# Which of the crystals that contain sodium has the wanted formation energy

Among 11 crystals that contain sodium, which has a formation energy of −2.5974 eV/atom? We accept a deviation of 0.1000 eV/atom. The formation energy comes from r2SCAN calculations in the unnamed code, one candidate at a time.

We already know the volumes per atom from earlier calculations. They are:

```json
[
  {"candidate": "Na3PSe4 (I-43m)", "volume per atom (Å³)": 24.41},
  {"candidate": "NaLaZr2O6 (Amm2)", "volume per atom (Å³)": 14.06},
  {"candidate": "Na3SI (Pm-3m)", "volume per atom (Å³)": 29.45},
  {"candidate": "Na3CrCl6 (P-31c)", "volume per atom (Å³)": 24.10},
  {"candidate": "NaTi2BiO6 (R3)", "volume per atom (Å³)": 11.75},
  {"candidate": "NaLiCl2 (R-3m)", "volume per atom (Å³)": 19.34},
  {"candidate": "Na4LiH5 (I4/mmm)", "volume per atom (Å³)": 12.79},
  {"candidate": "Na2Zn (I4/mcm)", "volume per atom (Å³)": 26.13},
  {"candidate": "NaLi2C3 (Imm2)", "volume per atom (Å³)": 14.44},
  {"candidate": "NaTaO3 (cubic perovskite)", "volume per atom (Å³)": 12.27},
  {"candidate": "NaNbO3 (R3c)", "volume per atom (Å³)": 11.97}
]
```

In crystals that contain sodium, a larger volume per atom tends to come with a higher formation energy. Earlier results show this, and it steers the next pick. Na3PSe4 is tried first. Its formation energy is −0.9081 eV/atom. That is too high. So we take a crystal with a smaller volume per atom: NaLi2C3, at 14.44 Å³. It gives −0.0312 eV/atom. The rule of thumb failed for NaLi2C3. Its result is further from the target, so volume per atom is not the whole story. The search continues. We need to come down, so we choose NaTi2BiO6, whose volume per atom is smaller, at 11.75 Å³. This gives −2.6450 eV/atom. This crystal fits. No further candidate is needed.